Among 10 crystals of two elements, one is wanted with a volume per atom of 13.5 Å³, give or take 0.5 Å³. The volume per atom comes from LDA calculations in VASP 6.6.1, run for one candidate at a time. Each candidate's mean atomic mass is already available, as listed here.

<table>
<tr><th>candidate</th><th>structure</th><th>mean atomic mass (u)</th></tr>
<tr><td>Li3Au</td><td>Fm-3m</td><td>54</td></tr>
<tr><td>Al2Au</td><td>antifluorite</td><td>84</td></tr>
<tr><td>TiB</td><td>zinc blende</td><td>29</td></tr>
<tr><td>Ti2Co</td><td>cubic Laves</td><td>52</td></tr>
<tr><td>AgI</td><td>wurtzite</td><td>117</td></tr>
<tr><td>TiSi</td><td>Cmmm</td><td>38</td></tr>
<tr><td>BaAu2</td><td>P6/mmm</td><td>177</td></tr>
<tr><td>CdPd</td><td>P4/mmm</td><td>109</td></tr>
<tr><td>MnRh</td><td>CsCl type</td><td>79</td></tr>
<tr><td>PdPt</td><td>Fd-3m</td><td>151</td></tr>
</table>

Earlier results for crystals of two elements show that those with a higher mean atomic mass mostly have a larger volume per atom, which helps guide the choice.

Starting with Al2Au, the calculation gives 17.6 Å³. To bring the value down, a crystal with a lower mean atomic mass is needed. Ti2Co, with a mean atomic mass of 52 u, gives 13.5 Å³. The result falls within the tolerance, so this crystal is the answer and no more candidates need checking.